The question for this entry: at which biaxial strain in the (001) plane does the volume per atom of In4BP5 (Cm) reach 21.99 Å³, within 0.05 Å³? We answer it with PET-OMAD-S calculations in UPET. Calculations can be done at -2, -1, 0, +1 and +2 %, and at no other setting.

At -2 % the result is 21.47 Å³. Our last value was too low, and since stretching a crystal usually gives it more volume, we know where to look next. The run at 0 % gives 21.98 Å³. This is close enough. The answer is 0 %, with 21.98 Å³.